Screening crystals of space group Fmm2 that contain phosphorus for a chosen longitudinal speed of sound

This search covers 8 crystals of space group Fmm2 that contain phosphorus. The target is a longitudinal speed of sound of 4.0 km/s, within 0.1 km/s, and each candidate gets its own PET-MAD-S 1.6 run in UPET 0.3.1.

Earlier calculations give the volume per atom of each candidate. They are listed below.

```
candidate,volume per atom (Å³)
ScAl3Ga4P8,21.12
GaIn3Sb2P2,28.52
Sc3AlGa4P8,22.45
Al3InSb2P2,25.91
Ga2In2Sb3P,29.36
Ga2In2SbP3,24.86
AlIn3Sb2P2,28.59
Ga3InSb2P2,25.67
```

In crystals of space group Fmm2 that contain phosphorus, a lower longitudinal speed of sound mostly goes with a larger volume per atom, according to earlier results. This guides the search.

We start with Sc3AlGa4P8, which gives 5.8 km/s.

Since the result is too high, the next candidate has a larger volume per atom: Ga2In2Sb3P, at 29.36 Å³, giving 4.0 km/s.

Ga2In2Sb3P gives 4.0 km/s, close enough to 4.0 km/s. Total: two runs.